Picking one crystal from films that contain gallium by its ionisation energy

Using PBE in the unnamed code, candidates from 10 films that contain gallium are calculated in turn to find an ionisation energy of 5.3 eV, within 0.1 eV. The candidates, with mean nearest-neighbour distance as known from earlier calculations:

```json
[
  {"candidate": "AlGaTeO6(100)", "crystal structure": "P-42_1m", "film": "4.6 Å", "mean nearest-neighbour distance (Å)": 1.82},
  {"candidate": "GaInAsP(010)", "crystal structure": "Cm", "film": "4.1 Å", "mean nearest-neighbour distance (Å)": 2.40},
  {"candidate": "Al2Ga2SbAs3(11-20)", "crystal structure": "R3m", "film": "8.3 Å", "mean nearest-neighbour distance (Å)": 2.49},
  {"candidate": "AlGa2In2Sb5(11-20)", "crystal structure": "R3m", "film": "6.8 Å", "mean nearest-neighbour distance (Å)": 2.74},
  {"candidate": "AlGa2AsP2(11-20)", "crystal structure": "P3m1", "film": "5.9 Å", "mean nearest-neighbour distance (Å)": 2.38},
  {"candidate": "Ga2SiGeO7(010)", "crystal structure": "Cm", "film": "8.1 Å", "mean nearest-neighbour distance (Å)": 1.75},
  {"candidate": "Ga5Sb3P2(110)", "crystal structure": "–", "film": "11 Å, P at the surface", "mean nearest-neighbour distance (Å)": 2.53},
  {"candidate": "GaSb(110)", "crystal structure": "–", "film": "9 Å, Sb at the surface", "mean nearest-neighbour distance (Å)": 2.65},
  {"candidate": "Al2Ga3SbAs4(010)", "crystal structure": "Imm2", "film": "4.1 Å", "mean nearest-neighbour distance (Å)": 2.45},
  {"candidate": "AlGa2In3As3P3(10-10)", "crystal structure": "P31m", "film": "6.2 Å", "mean nearest-neighbour distance (Å)": 2.45}
]
```

In films that contain gallium, mean nearest-neighbour distance is a useful guide, since earlier results mostly pair a larger mean nearest-neighbour distance with a lower ionisation energy.

First candidate: GaSb(110), with an ionisation energy of 4.3 eV. That is below the target, so the next candidate should have a smaller mean nearest-neighbour distance: AlGa2AsP2(11-20), whose mean nearest-neighbour distance is 2.38 Å. It gives 5.4 eV. Close enough to 5.3 eV, so this crystal is the one looked for.